The task is to find, among 13 crystals that contain hafnium, one with a formation energy within 0.10 eV/atom of -1.36 eV/atom. Each candidate requires a separate r2SCAN calculation in the unnamed plane-wave code.

The mean atomic mass of each candidate is already known and is listed below.

```
candidate	mean atomic mass (u)
ZrHfTa2O8 (Pmmm)	63
Hf2Nb2C3 (I4/mmm)	83
Ba4Zr3HfO12 (P4/mmm)	60
BaSrZrHfO6 (Pmmm)	59
HfNbN2 (Pmm2)	75
Sr4Hf3O10 (I4/mmm)	62
HfCoSi2 (Pmmm)	73
Hf2SnO6 (P-3m1)	64
ZrHfO4 (C2/m)	56
HfTiZn2O6 (R3)	45
HfAu3 (R-3m)	192
HfTa2Nb2N5 (I4/mmm)	80
SrHfO3 (cubic perovskite)	63
```

The choice is guided by earlier results for crystals that contain hafnium, in which a higher mean atomic mass was mostly accompanied by a higher formation energy.

1. ZrHfTa2O8 is calculated first. Its formation energy is -3.21 eV/atom.
2. The result falls short of the target. The next candidate has a higher mean atomic mass: Hf2Nb2C3 (83 u), giving -0.77 eV/atom.
3. From a straight line through the two latest results, the mean atomic mass sought is about 78 u, so HfTa2Nb2N5, whose mean atomic mass of 80 u is nearest among those remaining, is calculated next. It gives -1.25 eV/atom.
4. The result exceeds the target. The next candidate has a lower mean atomic mass: HfNbN2 (75 u), giving -1.39 eV/atom.

With this result the crystal matches the target of -1.36 eV/atom within the tolerance, and the search stops.